Here the question is which of 15 crystals that contain gallium gives a minimum direct gap of 0.70 eV. A deviation of 0.08 eV is allowed. The minimum direct gap is calculated candidate by candidate, using r2SCAN+rVV10 in VASP 6.6.1.

Earlier calculations give the volume per atom of each candidate. The table lists them.

| candidate | structure | volume per atom (Å³) |
|---|---|---|
| AlGaSbP | Pmm2 | 24.298 |
| Ga3AsP2 | P3m1 | 20.882 |
| GaAlN2 | P3m1 | 10.863 |
| GaAlP2 | R3m | 20.247 |
| GaAlAs2 | P-4m2 | 22.660 |
| Ga3InS4 | P3m1 | 22.654 |
| GaAlSb2 | R3m | 28.954 |
| Al2GaAs3 | Imm2 | 22.677 |
| Ga2TeSe | R3m | 27.521 |
| YScGaN3 | Imm2 | 11.914 |
| Ga3B5P2N6 | P3m1 | 13.284 |
| GaIn3As4 | Pmm2 | 26.688 |
| GaSe | P-6m2 | 24.648 |
| Ga2SbP | P-4m2 | 24.053 |
| GaBiTeSe2 | R3m | 27.501 |

Earlier results cover crystals that contain gallium. In them, the minimum direct gap is mostly smaller where the volume per atom is larger. This helps decide which candidate to try.

1. The search begins with Ga3AsP2. The minimum direct gap is 1.72 eV.
2. This lies above the target. A larger volume per atom should help. GaBiTeSe2 is taken next, with a volume per atom of 27.501 Å³. The result is 1.01 eV.
3. That is too high. So the next crystal should have a larger volume per atom. The choice is GaAlSb2, with a volume per atom of 28.954 Å³. It gives 0.66 eV.

This is the crystal we were looking for.